Adjustment of biaxial strain in the (0001) plane to reach the required Fermi velocity of TiSe2 (CdI2 type)

At which biaxial strain in the (0001) plane does the Fermi velocity of TiSe2 (CdI2 type) come to 3.5 ×10⁵ m/s, within 0.1 ×10⁵ m/s? r2SCAN calculations in VASP were used to find out. Before these calculations, all structures were relaxed with PBE+D3(BJ). Runs were restricted to 0, +1, +2 and +3 %.

A first calculation at 0 % returned 3.9 ×10⁵ m/s. The search started from an end setting, where the value was found to be too high. This left settings on one side only. +1 % followed and yielded 3.7 ×10⁵ m/s.

The last two runs, joined by a straight line, indicated about +2.0 %. At +2 %, the closest available, the result was 3.5 ×10⁵ m/s. The tolerance was met, and the search ended here.